Finding the shear strain between [11-20] and [0001] that gives Ti3Nb2N5 (R-3m) a chosen mean nearest-neighbour distance

At which shear strain between [11-20] and [0001] does the mean nearest-neighbour distance of Ti3Nb2N5 (R-3m) come to 2.0770 Å, within 0.0020 Å? We determine this with LDA in VASP. Calculations are possible at 0, +1.2, +2.4 and +3.6 % and at no intermediate or further settings.

A first calculation at 0 % gives 2.1085 Å.

A first result above the target at the outermost setting leaves only one direction open. The search therefore turns to +2.4 % and finds 2.0872 Å.

A straight line through the two latest results crosses the target near +3.5 %. We therefore calculate at +3.6 %, the nearest setting, and get 2.0766 Å.

The value falls within the tolerance, and the search concludes here.